The question is which biaxial strain in the (100) plane gives SnO2 (rutile) a minimum optical phonon frequency of 126.3 cm⁻¹, to within 1.0 cm⁻¹. I answered it with r2SCAN calculations in the unnamed code. Runs are only available at 0, +1, +2 and +3 %.

I started at +3 % and got 140.2 cm⁻¹.
The value from the first run, at the edge of the available settings, is too high. That leaves one direction only, and +2 % gives 133.2 cm⁻¹.
A straight line through the last two runs reaches the target at about +1.0 %. The nearest available setting is +1 %, which gives 125.8 cm⁻¹.
That is within the tolerance, so the search stops here.